# B2PN (P3m1): setting the volume per atom by biaxial strain in the (11-20) plane

Using CP2K with LDA, we look for the biaxial strain in the (11-20) plane at which the volume per atom of B2PN (P3m1) comes to 8.510 Å³, to within 0.020 Å³. Runs are possible only at -1, 0, +1 and +2 %.

A first calculation at +2 % returns 8.803 Å³. Next is 0 %, chosen because stretching a crystal usually gives it more volume and the value so far is too high. It gives 8.511 Å³. The target of 8.510 Å³ is met within the tolerance, and the search is complete after two runs.